We seek the pressure at which ScAl2GaN4 (Cm) has a lattice parameter a of 11.73 Å, to within 0.01 Å. The lattice parameter a is calculated with SevenNet-l3i5 using SevenNet 0.13.0. Consider only 0, 2.5, 5, 7.5 and 10 GPa, since runs at any other setting are not possible here.

The run at 0 GPa returns 11.85 Å.
The current result is too high. It is known that pressure usually shortens the lattice parameters. The search therefore moves to 2.5 GPa, which gives 11.79 Å.
The line through the two most recent results meets the target at roughly 5.0 GPa. Rounded to an available setting, this is 5 GPa, giving 11.73 Å.
This lies within the tolerance, and the search ends.